This search looked for a crystal among 11 crystals of space group R3m that contain selenium whose band gap was 1.642 eV to within 0.070 eV. Each candidate was calculated separately with PW91 in FLEUR. These calculations started from structures that had already been relaxed with PBEsol. Each candidate is listed below with its mean atomic mass, which was known before the search.

\begin{tabular}{lr}
\hline
candidate & mean atomic mass (u) \\
\hline
ZnPbSeS & 96 \\
ZnCdSeS & 72 \\
ZnBeSe2 & 58 \\
ZnCdSe2 & 84 \\
Cd2SnPb2Se5 & 115 \\
NbCu3Se3S & 69 \\
ZnHgSeS & 94 \\
CdHgSeS & 106 \\
TaCu3Se3S & 80 \\
MgZnSeS & 50 \\
MgZnSe2 & 62 \\
\hline
\end{tabular}

Earlier results for crystals of space group R3m that contain selenium showed that those with a higher mean atomic mass mostly had a smaller band gap. This guided the choice of candidates. The first candidate was CdHgSeS, with a band gap of 0.000 eV. The value was too low. The search moved to a lower mean atomic mass with MgZnSe2 (62 u), which gave 1.653 eV. The tolerance was met with this crystal, and the search ended.